Target for this search: a density of 3.43 g/cm³, within 0.10 g/cm³, among 9 crystals that contain zinc. The candidates are calculated one by one with PBE in VASP. For all candidates, the mean atomic mass is available in advance. The values are as follows.

```
candidate	structure	mean atomic mass (u)
MgZn2CdS4	P3m1	49.46
Zn5TeS4	I-4m2	58.27
Zn2As3I	C2/c	80.40
MnZnS2	P-3m1	46.11
ZnSb2	Pa-3	102.97
Ba4MgZnAs4	I222	93.87
Hf2Zn3Rh3	P4mm	107.73
CaZnPt2F12	P-1	45.22
K2MgZnF6	Fm-3m	28.19
```

Previous results for crystals that contain zinc point to a common tendency, namely that a higher mean atomic mass mostly accompanies a higher density. This informs the choice.

First, Zn5TeS4 was calculated, giving 4.42 g/cm³. Too high. Following the rule of thumb, MnZnS2 was chosen next for its lower mean atomic mass of 46.11 u, and it gave 4.46 g/cm³. The rule of thumb did not hold for MnZnS2, whose result lies further from the target. The mean atomic mass alone is not decisive, so the search proceeds. As the value is too high, the search moved to a lower mean atomic mass, choosing K2MgZnF6 (28.19 u). The calculation gave 3.42 g/cm³. This identifies the crystal in question, and no further candidates were examined.